Ionisation energy across films that contain sulfur: looking for a match to the target

This entry follows a search among 11 films that contain sulfur for an ionisation energy of 5.957 eV, to within 0.060 eV. Each candidate was calculated in turn with WC in SIESTA. The geometries used here come from an earlier relaxation with PBEsol, not with the method that produced the tabulated values. The band gap of each candidate is known from earlier calculations and listed below.

```json
[
  {"candidate": "ZnCd3Se3S(010)", "crystal structure": "Cm", "film": "8.3 Å", "band gap (eV)": 1.92},
  {"candidate": "Ga4Se5S(010)", "crystal structure": "–", "film": "12 Å, S at the surface", "band gap (eV)": 1.31},
  {"candidate": "Y10S2O13(100)", "crystal structure": "–", "film": "11 Å, S at the surface", "band gap (eV)": 2.17},
  {"candidate": "Zr3S2O4(001)", "crystal structure": "–", "film": "8 Å, S at the surface", "band gap (eV)": 1.39},
  {"candidate": "K3Ag2Bi5S10(11-20)", "crystal structure": "–", "film": "10 Å, Ag at the surface", "band gap (eV)": 0.75},
  {"candidate": "Pb2SeS(11-20)", "crystal structure": "R-3m", "film": "4.2 Å", "band gap (eV)": 1.66},
  {"candidate": "ZnCd2SeS2(100)", "crystal structure": "Imm2", "film": "4.1 Å", "band gap (eV)": 2.50},
  {"candidate": "CdSbS2Br(010)", "crystal structure": "C2/m", "film": "7.8 Å", "band gap (eV)": 1.84},
  {"candidate": "CdHgTeS(11-20)", "crystal structure": "P3m1", "film": "8.7 Å", "band gap (eV)": 1.44},
  {"candidate": "KBiS2(11-20)", "crystal structure": "–", "film": "10 Å, K at the surface", "band gap (eV)": 1.17},
  {"candidate": "K3Na2Bi5S10(11-20)", "crystal structure": "–", "film": "10 Å, Na at the surface", "band gap (eV)": 1.08}
]
```

For films that contain sulfur, previous calculations suggest a simple rule: where the band gap is larger, the ionisation energy is mostly higher. The next candidate is picked accordingly. The first candidate is K3Ag2Bi5S10(11-20), whose ionisation energy comes out at 5.282 eV. Too low, so we looked for a larger band gap. The choice is KBiS2(11-20), whose band gap is 1.17 eV, and the result is 4.224 eV. Here KBiS2(11-20) moved the result away from the target, against expectation from the rule of thumb. The band gap alone does not settle it, and we go on. Since the value is too low, the next candidate should have a larger band gap. That is ZnCd2SeS2(100), at 2.50 eV, and it yields 5.987 eV. That matches the target of 5.957 eV, and the search ends with this crystal.